Tuning the band gap of AlGaB2N4 (P3m1) by biaxial strain in the (0001) plane

For AlGaB2N4 (P3m1), we look for the biaxial strain in the (0001) plane that gives a band gap of 2.49 eV, accepting a deviation of 0.03 eV. The runs are done with VASP 6.6.1 at the PBEsol level. Each run must use one of the settings -1.5, -0.75, 0, +0.75 and +1.5 %. Other settings are not available.

Run 1 is made at 0 %. Result: 2.86 eV. Too high. To learn the direction, we make a second run at +0.75 %, which yields 3.01 eV. From a linear estimate through the two most recent runs, the target should lie at about -1.85 %. The next run is at -1.5 %, the nearest available setting, and gives 2.48 eV. With this, the target of 2.49 eV is met within the tolerance, and the search stops.